**The elastic constant C11 of crystals that contain arsenic: a search for a target value**

Here we search among crystals. There are 12 crystals that contain arsenic to choose from. We want an elastic constant C11 of 81 GPa (within 2 GPa). Each calculation uses the unnamed code with rVV10 and covers one candidate. From earlier calculations, we have the following values of volume per atom.

```
candidate	structure	volume per atom (Å³)
PbAs2Te2S2	R-3m	27.0
PbAs2Te2Se2	R-3m	28.5
AsTeI	P3m1	32.9
ZnAl2SiAs4	I-42m	23.2
GaAsP2Se6	R3	26.2
MoAsBr	P-6m2	21.0
As2Te2Se	R-3m	27.9
B3AsN2	P6_3/mmc	12.5
MgAsSe3	R-3	25.6
CdAsSe3	R-3	26.6
Bi5AsTe3Se3	P3m1	32.3
GaAsP2Te6	R3	31.2
```

Here a rule from crystals that contain arsenic helps. As the volume per atom goes up, the elastic constant C11 mostly goes down in these crystals. We choose accordingly. The first candidate is CdAsSe3. Its elastic constant C11 comes out at 72 GPa. To bring the value up, the next candidate has a smaller volume per atom: GaAsP2Se6 (26.2 Å³). The result is 49 GPa. The value for GaAsP2Se6 went the wrong way. A rule of thumb is only a tendency. Clearly the volume per atom is not the whole story. We keep searching. With the result below the target, the search moved to ZnAl2SiAs4, whose volume per atom is smaller at 23.2 Å³, and obtained 102 GPa. A linear estimate gives a volume per atom of about 24.4 Å³. We choose MgAsSe3, whose volume per atom of 25.6 Å³ is the closest remaining. The calculation gives 80 GPa. That is our crystal. In total we made four runs.